Question: at which pressure does the volume per atom of SiS2 (I-42d) reach 21.09 Å³, within 0.20 Å³? Calculations with HSE06 in the unnamed code answer it. Runs are available only at 0, 1.5, 3 and 6 GPa.

The first run is at 6 GPa. It gives 19.19 Å³. So far the value is too low. The search moves to 1.5 GPa because pressure lowers the volume per atom. Result: 21.48 Å³. The target lies between the results at 1.5 GPa and 6 GPa. So the next run is at 3 GPa, between them. It gives 20.59 Å³. The search ends without a match. 1.5 GPa and 3 GPa are neighbours, and 21.09 Å³ falls between their results. Neither is close enough. Closest: 1.5 GPa at 21.48 Å³. Linear interpolation puts the target near 2.2 GPa.